The aim was a volume per atom of 12.910 Å³ for Ti3AlC2 (P6_3/mmc), within 0.010 Å³, by adjusting the strain along [11-20] under uniaxial stress. All runs were PET-MAD-S 1.6 calculations in UPET. The calculations can only be run at 0, +1, +2 and +3 %.

At +3 %, the starting point, the result was 12.988 Å³. Because stretching a crystal usually gives it more volume, a value that is too high tells you which side of the range to search. I therefore went to +2 % and got 12.912 Å³. That falls within the tolerance, so no further runs were needed.